### Locating a specified elastic constant C33 among crystals that contain niobium

Which of 13 crystals that contain niobium has an elastic constant C33 of 185.8 GPa within 20.0 GPa? Candidates are calculated one at a time with PET-OMAD-S in UPET. Known volumes per atom of the candidates, from earlier calculations, are as follows.

<table>
<tr><th>candidate</th><th>volume per atom (Å³)</th></tr>
<tr><td>Nb2S5 (I4/mmm)</td><td>33.71</td></tr>
<tr><td>Nb6WC2O5 (P3m1)</td><td>11.77</td></tr>
<tr><td>Ta3NbV2N6 (P321)</td><td>10.56</td></tr>
<tr><td>TaNbRu6 (P4/mmm)</td><td>14.28</td></tr>
<tr><td>NbV4Si3 (I4/mcm)</td><td>13.40</td></tr>
<tr><td>NbAuN2 (R-3m)</td><td>13.02</td></tr>
<tr><td>NbW4 (R-3m)</td><td>16.03</td></tr>
<tr><td>NbGaC2 (P-3m1)</td><td>12.72</td></tr>
<tr><td>Ta2NbC3 (I4/mmm)</td><td>10.97</td></tr>
<tr><td>Zr2HfNbN4 (P-6m2)</td><td>11.28</td></tr>
<tr><td>TaNb4C5 (P-6m2)</td><td>11.33</td></tr>
<tr><td>NbMo2CN2 (P3m1)</td><td>10.26</td></tr>
<tr><td>ZrNbC (R3m)</td><td>15.25</td></tr>
</table>

Among crystals that contain niobium, volume per atom and elastic constant C33 mostly move in opposite directions in earlier results: a larger volume per atom goes with a lower elastic constant C33. The search uses this.

Candidate 1: Ta3NbV2N6. Result: 639.9 GPa. The result is above the target, so the next candidate has a larger volume per atom: NbW4, at 16.03 Å³. It gives 400.2 GPa. Since the value exceeds the target, Nb2S5 is chosen next for its larger volume per atom of 33.71 Å³. Result: 50.7 GPa. After three runs, the search ends with no crystal found. On the evidence and the guiding rule, the required volume per atom lies between 16.03 Å³ and 33.71 Å³, and no remaining candidate has a volume per atom in that range. The nearest value obtained was that of Nb2S5, 50.7 GPa.